**Finding the biaxial strain in the (100) plane at which BaCa2AsP (P4mm) reaches a target volume per atom**

We look for the biaxial strain in the (100) plane that brings the volume per atom of BaCa2AsP (P4mm) to 35.959 Å³ (tolerance 0.080 Å³), calculating with PBE in VASP 6.6.1. The choice is limited to -1.6, -0.8, 0, +0.8 and +1.6 %. Settings in between can't be run.

The search begins at 0 %, with a result of 36.738 Å³. We are too high at the moment. Since stretching a crystal usually gives it more volume, -1.6 % is the sensible next step. It comes out at 35.904 Å³. That matches 35.959 Å³ within the tolerance, so no more runs are needed. For exactly 35.959 Å³, interpolation between the runs gives roughly -1.494 %.